**Screening crystals that contain gallium for their band gap**

Among 9 crystals that contain gallium, which one has a band gap of 1.0 eV to within 0.1 eV? We calculate the band gap with HSE06@PBE in GPAW, taking one candidate at a time. The geometries entering these calculations come from an earlier relaxation with PBEsol.

The known values of the mean atomic mass for all candidates are collected in the table below.

```
candidate     structure  mean atomic mass (u)
GaAlP2             P2/m                 39.66
Al5GaSb4P2           Cm                 62.80
GaInO3              R32                 46.51
Ga3In5N8           Cmm2                 55.96
Al2Ga2GeO8           Cm                 30.31
GaAlN2            I-42d                 31.18
Al4GaBi3O12          R3                 49.83
YAl2Ga2InAs6         Cm                 70.56
GaAlN2           P4/mmm                 31.18
```

Earlier results for crystals that contain gallium show that those with a higher mean atomic mass mostly have a smaller band gap. We use this to guide the choice among the candidates. The search opens with GaAlN2 (I-42d), which gives 4.2 eV. Too high. Following the rule of thumb, we move to a higher mean atomic mass and calculate Al5GaSb4P2 (62.80 u), which gives 1.1 eV. This is close enough to the target of 1.0 eV, so this is the crystal we set out to find.